Which of 8 crystals that contain mercury has a longitudinal speed of sound of 4.1 km/s, within 0.1 km/s? To find out, we calculate the longitudinal speed of sound for one candidate after another with r2SCAN in the unnamed plane-wave code.

The table below collects the mean nearest-neighbour distance for every candidate, taken from earlier calculations.

| candidate | mean nearest-neighbour distance (Å) |
|---|---|
| Zn2CdHgS4 (P3m1) | 2.40 |
| Zn3HgSe4 (Cm) | 2.48 |
| CdHgSeS (Pmm2) | 2.58 |
| Zn5HgTe5S (P3m1) | 2.59 |
| Zn2Hg2SeS3 (P3m1) | 2.42 |
| Cu2HgSiTeSeS2 (Cm) | 2.32 |
| Cd3HgTe4 (P-43m) | 2.84 |
| MgIn4HgS8 (F-43m) | 2.55 |

Among crystals that contain mercury, a larger mean nearest-neighbour distance has mostly gone together with a lower longitudinal speed of sound in earlier results. We use this to choose the next candidate.

Starting with Zn3HgSe4, the longitudinal speed of sound is 3.9 km/s.

Because the result is too low, we choose Zn2Hg2SeS3 next, whose mean nearest-neighbour distance of 2.42 Å is smaller. Its value is 3.8 km/s.

For Zn2Hg2SeS3 the result went away from the target despite its mean nearest-neighbour distance, a reminder that the rule of thumb is only rough. The search continues. Because the result is too low, we choose Cu2HgSiTeSeS2 next, whose mean nearest-neighbour distance of 2.32 Å is smaller. Its value is 4.1 km/s.

With this result the search is complete, as this crystal is the one we set out to find.